## Locating a crystal with a set maximum atomic spin moment among crystals of space group P-6m2 that contain chlorine

This report covers a search among 11 crystals of space group P-6m2 that contain chlorine for a maximum atomic spin moment of 1.1 μB within 0.1 μB. Each candidate is calculated separately with PBE in the unnamed plane-wave code.

Starting point: volume per atom per candidate, from earlier calculations.

```
candidate,volume per atom (Å³)
La2Mn2N3Cl3,20.125
Sc2Mn2N3Cl3,16.184
Mn2SbCl,22.425
Y2Mn2N3Cl3,18.107
Mn2PCl,17.332
Sc2Ni2N3Cl3,15.248
Mn2BiCl,23.817
Mn2In2N3Cl3,17.058
CsRbNi2Cl6,27.252
Mn2AsCl,19.349
Sc2Fe2N3Cl3,15.945
```

The choice of candidates follows a trend seen earlier for crystals of space group P-6m2 that contain chlorine. Where the volume per atom is larger, the maximum atomic spin moment is mostly larger as well.

The first candidate is Mn2PCl. Its maximum atomic spin moment comes out as 3.6 μB. Above target. The next candidate, Sc2Ni2N3Cl3, has a smaller volume per atom of 15.248 Å³ and returns 1.1 μB. This is the crystal that was looked for, and the search ends.